Target change in volume per atom for LaIr3 (R-3m): a scan over pressure

The target is a change in volume per atom of -4.20 % for LaIr3 (R-3m), with a tolerance of 0.30 %. The setting varied is the pressure. Each run uses PBEsol in Quantum ESPRESSO. Runs were possible only at the settings 4, 8, 12 and 16 GPa.

A first calculation at 16 GPa returns -6.34 %. Since the first setting lies at one end of the range, a result that is too low leaves only one side open. The search moves to 8 GPa. This run gives -3.47 %.

The results at 8 GPa and 16 GPa bracket the target. So 12 GPa, which lies in between, is tried next. The result is -4.96 %. No setting meets the target of -4.20 %. The neighbouring settings 8 GPa and 12 GPa give results on either side of it, but neither lies within the tolerance. The closer of the two is 8 GPa, with -3.47 %. A straight line between the two results reaches the target at about 10.0 GPa.